### Strain along [1-100] under uniaxial stress at which AlGa2In2As5 (R3m) attains the wanted volume per atom

Sought is the strain along [1-100] under uniaxial stress at which AlGa2In2As5 (R3m) has a volume per atom of 24.942 Å³, within 0.020 Å³. Calculations with PET-MAD-S 1.6 in UPET are used. Results can be obtained at -2, -1, 0, +1 and +2 % and at no intermediate or additional settings.

The first run, at 0 %, gives 25.064 Å³.
It is known that stretching a crystal usually gives it more volume. With the current value too high, −1 % was therefore chosen next, and 24.945 Å³ was obtained.
Since the target is reached within the tolerance, the search is complete.